Looking through sheets that contain indium for a given effective hole mass

Using r2SCAN in VASP, we calculate the effective hole mass of 12 sheets that contain indium one at a time until one comes to 3.23 mₑ, within 0.10 mₑ.

Before starting, we gather the band gaps of the candidates from earlier calculations, as shown in the table below.

| candidate | band gap (eV) |
|---|---|
| InSiTeS2 | 1.822 |
| In2Si2TeS5 | 1.983 |
| Al2GaIn3Te2Se4 | 1.917 |
| InGe2SbS5 | 0.950 |
| GaInS2 | 2.353 |
| InSiS3 | 2.359 |
| InI3 | 2.226 |
| Ga2In2SeS3 | 2.299 |
| Al3In3Te2Se4 | 1.956 |
| BaIn2Te4 | 0.926 |
| AlGa2In3Te2Se4 | 1.792 |
| In4SeS3 | 2.149 |

Within sheets that contain indium, earlier results show the band gaps and effective hole masses mostly rising together, with a larger band gap usually meaning a larger effective hole mass. This is what guides our choice.

Starting with InI3, we get 0.66 mₑ. The result is below the target, so we pick a crystal with a larger band gap. InSiS3, at 2.359 eV, gives 3.17 mₑ. This crystal meets the target of 3.23 mₑ within the tolerance, which ends the search after two runs.